Matching a set formation energy within crystals of space group P4_2

The target is a formation energy of 0.32 eV/atom, with a tolerance of 0.03 eV/atom, among 8 crystals of space group P4_2. Each candidate is calculated in turn with PBE in VASP 6.6.1. Listed below is the volume per atom of the candidates, as found in earlier calculations.

```json
[
  {"candidate": "TbMn2Ir2B4", "volume per atom (Å³)": 11.7},
  {"candidate": "Pd2IN", "volume per atom (Å³)": 21.9},
  {"candidate": "Pd2NCl", "volume per atom (Å³)": 19.8},
  {"candidate": "Pt2NCl", "volume per atom (Å³)": 21.0},
  {"candidate": "Cu2NCl", "volume per atom (Å³)": 16.9},
  {"candidate": "Ni2NCl", "volume per atom (Å³)": 14.5},
  {"candidate": "LaMn2Os2B4", "volume per atom (Å³)": 12.1},
  {"candidate": "Pd2BrN", "volume per atom (Å³)": 20.7}
]
```

For crystals of space group P4_2, earlier results suggest that the formation energy is mostly higher where the volume per atom is larger. Candidates are chosen with this in mind.

The first candidate is Pd2BrN, and its formation energy comes out as 0.38 eV/atom. Too high. The search turns to Pd2NCl, whose volume per atom of 19.8 Å³ is smaller, and finds 0.33 eV/atom. The search ends here, since this crystal meets the target of 0.32 eV/atom.